Goal: a volume per atom of 18.98 Å³ for Si8Ge5C (R3m), within 0.04 Å³, by varying the biaxial strain in the (0001) plane. All runs use PBEsol in VASP. Calculations can be run at -3, -2, -1 and 0 % and at no other settings.

Run 1 at −1 %: 19.26 Å³. So far the value is too high. Given that stretching a crystal usually gives it more volume, −3 % is run next and produces 18.68 Å³. The last two runs give a linear estimate of about −2.0 %, so the next run is at −2 %, the nearest available setting. It gives 18.96 Å³. The tolerance is met, which completes the search after three runs.